Using PBE in VASP 6.6.1, we look for the pressure at which K2SnPbBr6 (P4/mmm) has a band gap of 0.939 eV, give or take 0.020 eV. Calculations are only available at the following settings: 0, 0.5, 1 and 2 GPa.

To begin with, we calculate at 0 GPa and get 1.038 eV. A first run at the outermost setting gave a value that was too high. The only way to go from there is toward the other end, so we tried 0.5 GPa next and got 0.928 eV.

With that, the result is within the tolerance and the search is done. Between the runs, an interpolation puts exactly 0.939 eV at roughly 0.450 GPa.